### A search over films that contain tellurium for a given electron affinity

Using HSE06 in VASP, the electron affinity of 12 films that contain tellurium is calculated one at a time until one comes to 3.45 eV, within 0.04 eV. The crystal structures were relaxed beforehand with a different method, r2SCAN. Earlier calculations give the band gap for every candidate, as follows:

| candidate | crystal structure | film | band gap (eV) |
|---|---|---|---|
| Zn5Te4Se(010) | Cm | 8.5 Å | 2.8 |
| Mg2Zn2CdTe5(010) | Imm2 | 8.9 Å | 2.7 |
| SnTe(110) | rock salt | 4.5 Å | 1.4 |
| Sn3TeSeS(11-20) | P3m1 | 4.2 Å | 1.7 |
| GeSn4Te4Se(11-20) | R3m | 8.7 Å | 1.1 |
| Sn3TeSe2(100) | Immm | 8.7 Å | 0.9 |
| Zn2TeSe(11-20) | R3m | 6.2 Å | 2.6 |
| Cd2TeSe(100) | P4/nmm | 4.2 Å | 1.4 |
| Pb4Te2SeS(010) | C2/m | 8.8 Å | 1.6 |
| HgTe(10-10) | wurtzite | 15.9 Å | 0.7 |
| Pb3TeSe2(010) | C2/c | 19.8 Å | 0.8 |
| Pb2TeS(11-20) | R-3m | 6.5 Å | 0.2 |

The choice was guided by earlier results for films that contain tellurium, where those with a larger band gap mostly had a smaller electron affinity. Starting with Pb2TeS(11-20), the result was 4.36 eV. Too high, so the search moved to a larger band gap. The next candidate, Sn3TeSeS(11-20) with 1.7 eV, gave 3.44 eV. That matches the target of 3.45 eV within the tolerance, so this is the crystal I was looking for. It took two runs to find it.